The elastic constant C44 of crystals that contain oxygen and the selection of a candidate

In this section, 11 crystals that contain oxygen were searched for one with an elastic constant C44 of 18.2 GPa to within 4.0 GPa. The runs were made one after another with MACE-MPA-0+D3(BJ) in MACE 0.3.16. Earlier calculations had already given the formation energy for every candidate. These values are collected below.

| candidate | structure | formation energy (eV/atom) |
|---|---|---|
| MgHf2ZnO6 | R3 | -3.107 |
| Sc2GaInO6 | R3 | -2.821 |
| Cs2ZnS2O6 | R-3m | -1.751 |
| Mg3Zn4CdO8 | P3m1 | -1.988 |
| Hf2SO | P-6m2 | -1.880 |
| ScGa2InO6 | P-3m1 | -2.434 |
| SrZrAl2O6 | P4/mmm | -3.158 |
| AlInO3 | R32 | -2.443 |
| TiO2 | rutile | -3.216 |
| GaBiO3 | cubic perovskite | -1.607 |
| MgScGaO4 | R3m | -2.910 |

The selection was guided by earlier results for crystals that contain oxygen, in which the elastic constant C44 was mostly lower where the formation energy was higher.

The first candidate was Mg3Zn4CdO8, whose elastic constant C44 came out at 33.2 GPa. The value lay above the target. The next candidate therefore had a higher formation energy: Cs2ZnS2O6, with -1.751 eV/atom, which gave 15.7 GPa. With this, the crystal in question had been found, and the search concluded.